We want the biaxial strain in the (0001) plane at which VBiC2 (P6_3mc) has a band gap of 0.16 eV, within 0.01 eV. To find it, runs are made with LDA in CP2K. Calculations can be run only at the following settings: -2.4, -1.2, 0 and +2.4 %.

We begin at −2.4 %, which gives 0.28 eV. With the first setting already at the limit of the range and its result too high, every remaining candidate lies on one side. Next in line is 0 %, with a result of 0.16 eV. The result falls within the tolerance, so no further runs are needed. In all, two runs were made.